## Crystals of space group Cmmm that contain fluorine: looking for a chosen bulk modulus

We look for a crystal with a bulk modulus of 73 GPa, give or take 2 GPa, among 12 crystals of space group Cmmm that contain fluorine. The bulk modulus is computed for one candidate after another, with PET-MAD-S 1.6 in UPET. For each candidate, the volume per atom from earlier calculations is as follows.

```
candidate  volume per atom (Å³)
LuSc2F9                  17.306
YAg2Te2F                 26.251
Sr3PbF8                  16.493
NaAsF4                   14.069
Y2PF3                    24.013
MgZnF4                   11.182
Cd2SnF6                  14.007
RbK3F4                   19.689
NbNF                     12.608
CuAsF4                   13.552
Sc2InF9                  16.826
AgAsF4                   15.908
```

For crystals of space group Cmmm that contain fluorine, earlier calculations suggest that the volume per atom and the bulk modulus tend to move in opposite directions: a larger volume per atom mostly means a lower bulk modulus. That guides which candidate to try. To start, we calculate RbK3F4 and get 34 GPa. That is too low, so a crystal with a smaller volume per atom is next: Sr3PbF8, whose volume per atom is 16.493 Å³. It gives 74 GPa. With that, the crystal we were after is found, after two runs.